## On the biaxial strain in the (001) plane required for a prescribed band gap of HfO2 (P2_1/c)

The target is a band gap of 3.87 eV for HfO2 (P2_1/c), within 0.01 eV. The corresponding biaxial strain in the (001) plane is located by a sequence of PBE calculations in SIESTA. Within the present scheme, calculations are possible exclusively at -2, -1, 0, +1 and +2 %.

The first run, at 0 %, gives 3.95 eV. The value exceeds the target. Since one run does not indicate the direction of change, a second calculation is made at −1 %. It gives 4.01 eV. Linear estimation from the last two results places the target near +1.3 %. The closest setting available is +1 %, where the value is 3.90 eV. From a linear estimate based on the last two runs, the target lies at about +1.5 %. The next run is therefore made at +2 %, the nearest available setting, and gives 3.87 eV. The target, 3.87 eV, is thus reached within the tolerance after four runs.